Matching a wanted refractive index within a set of crystals of two elements

Among 11 crystals of two elements, one was sought whose refractive index came to 2.26, to within 0.05. The candidates were calculated one by one with PBE, using VASP 6.6.1.

For each candidate, the minimum direct gap was available from previous calculations, as the table shows.

```
candidate,structure,minimum direct gap (eV)
LiC,Immm,3.56
BP,wurtzite,2.74
WN2,P-6m2,1.35
GaN,zinc blende,1.54
MgF2,rutile,6.85
Ga2O3,C2/m,2.02
CaSe,rock salt,2.99
Ta2O5,C2/m,3.33
SnO2,I4_1/amd,1.61
SnO2,C222_1,2.06
K2O,antifluorite,2.14
```

In choosing among the candidates, use was made of earlier results for crystals of two elements: those with a larger minimum direct gap had mostly shown a lower refractive index. The search began with SnO2 (C222_1), which gave 1.73. As the value was below the target, WN2 was calculated next, having a smaller minimum direct gap, 1.35 eV. It gave 3.72. A linear estimate from the last two results placed the target near a minimum direct gap of 1.87 eV. The closest remaining candidate was Ga2O3, with 2.02 eV, which gave 2.05. This was too low, so a crystal with a smaller minimum direct gap was taken next: GaN, whose minimum direct gap was 1.54 eV. It gave 2.47. A straight line through the two most recent results met the target at a minimum direct gap of about 1.78 eV. Since SnO2 (I4_1/amd) came nearest with 1.61 eV, it was taken next and gave 2.08. The search concluded after five runs without identifying the crystal. The interval from 1.54 eV to 1.61 eV was where its minimum direct gap should have fallen, as judged from the results and the rule that had directed the search. None of the untried candidates had a value in that range. The closest value recorded was 2.08, belonging to SnO2 (I4_1/amd).